Among 8 crystals of space group P3m1, we look for a minimum optical phonon frequency of 70.37 cm⁻¹, allowing a tolerance of 6.00 cm⁻¹. The minimum optical phonon frequency is computed with vdW-DF-C09 in SIESTA, one candidate at a time.

The table below lists the volume per atom of the candidates, as obtained in earlier calculations.

| candidate | volume per atom (Å³) |
|---|---|
| BSbP2 | 17.906 |
| MgCdSe2 | 27.599 |
| MgCdS2 | 24.059 |
| Pb2TeSe | 38.983 |
| InBN2 | 10.586 |
| MgSiN2 | 11.057 |
| Ga2InSbAs2 | 27.266 |
| MgCdTe2 | 34.256 |

Among crystals of space group P3m1, a larger volume per atom has mostly gone together with a lower minimum optical phonon frequency in earlier results, and the choice of candidates is guided by this. The first candidate is InBN2, with a minimum optical phonon frequency of 181.68 cm⁻¹. With the result above the target, we continue with Ga2InSbAs2, whose volume per atom is larger at 27.266 Å³. It gives 27.78 cm⁻¹. A straight line through the last two results puts the target at a volume per atom of about 22.650 Å³. Of the crystals left, MgCdS2 comes nearest, with 24.059 Å³, and gives 61.22 cm⁻¹. Since the result is too low, the next candidate should have a smaller volume per atom. We choose BSbP2, with 17.906 Å³, and obtain 72.59 cm⁻¹. The search thus ends with this crystal, which meets the target within the tolerance.